Calculations with r2SCAN in VASP are used to find the pressure at which the lattice parameter a of Ni4B3 (Pnma) equals 11.799 Å to within 0.006 Å. Within this work, runs are possible at 0, 3, 6 and 9 GPa and at no other settings.

The first run, at 0 GPa, gives 11.843 Å. It is known that pressure usually shortens the lattice parameters. With the present value too high, the next run therefore uses 6 GPa, which yields 11.761 Å. Drawing a straight line through the last two results puts the target at about 3.2 GPa, so the next run is at 3 GPa, the nearest setting available. It gives 11.801 Å. Here the tolerance is met, and the search stops after three runs in total.